## Which strain along [100] under uniaxial stress gives Cu2ZnSnSe4 (I-4) the volume per atom we want?

For Cu2ZnSnSe4 (I-4), which strain along [100] under uniaxial stress gives a volume per atom of 22.61 Å³, within 0.01 Å³? I find out by running PBEsol calculations in GPAW. You can choose among -3, -2, -1 and 0 %, since these are the settings at which runs can be done.

The first calculation is at 0 %. It gives 22.73 Å³. With the value too high, I look at what we know: stretching a crystal usually gives it more volume. This points me to -2 %, and that run gives 22.63 Å³. The last step went the right way but not far enough, so I go further, to -3 %. This gives 22.58 Å³. No setting reaches the target within the tolerance. The neighbouring settings -3 % and -2 % give results on either side of 22.61 Å³, but neither is close enough. The closest is -2 %, with 22.63 Å³. A straight line between the two results reaches 22.61 Å³ at about -2.4 %.

Here are all of these runs in one table, in the order I carried them out.

| strain (%) | volume per atom (Å³) |
|---|---|
| 0 | 22.73 |
| -2 | 22.63 |
| -3 | 22.58 |